Question: at which strain along [001] under uniaxial stress does the density of KLaTi2O6 (Pmm2) reach 5.15 g/cm³, within 0.01 g/cm³? Calculations with PET-OMAD-S in UPET 0.3.1 are used to answer it. Only the settings -2.4, -1.2, 0, +1.2 and +2.4 % are accessible to the calculations.

The first run, at 0 %, gives 5.11 g/cm³.

So far the result is too low. It is known that stretching a crystal usually lowers its density. The next setting is therefore −1.2 %, and it yields 5.15 g/cm³.

This meets the target of 5.15 g/cm³ within the tolerance, and the search is complete after two runs.